Crystals of space group P-43m: selection by longitudinal speed of sound

Which of 11 crystals of space group P-43m has a longitudinal speed of sound of 4.410 km/s, within 0.050 km/s? Candidates are run in turn with PET-OMAD-S in UPET. For guidance, the mean atomic mass of each candidate is known and tabulated here.

| candidate | mean atomic mass (u) |
|---|---|
| Y3ScNi4Bi4 | 115 |
| Zn3BeSe4 | 65 |
| In4BiP3 | 95 |
| In3BP4 | 60 |
| ZnCd3S4 | 66 |
| In4AsP3 | 78 |
| Mg4Cu4SnSb3 | 70 |
| Mg4NiAg3Sb4 | 81 |
| In4SbP3 | 84 |
| Ga4As3N | 65 |
| Mg4Ag4SbAs3 | 73 |

In earlier results for crystals of space group P-43m, mean atomic masses and longitudinal speeds of sound mostly moved in opposite directions: a higher mean atomic mass, a lower longitudinal speed of sound. This trend guides the selection here.

Starting with In3BP4, the calculated longitudinal speed of sound is 5.319 km/s. Too high. Moving to a higher mean atomic mass, In4SbP3 (84 u) is calculated and yields 4.289 km/s. Linear estimate from the last two points: mean atomic mass about 81 u. The closest remaining candidate is Mg4NiAg3Sb4, at 81 u, which yields 4.010 km/s. Mg4NiAg3Sb4 deviates from the expected trend: its value moved away from the target. Mean atomic mass alone does not determine the outcome. Continuing. Since the result is below target, ZnCd3S4 is chosen for its lower mean atomic mass of 66 u. It gives 4.404 km/s. The search ends here with this crystal. Total: four runs.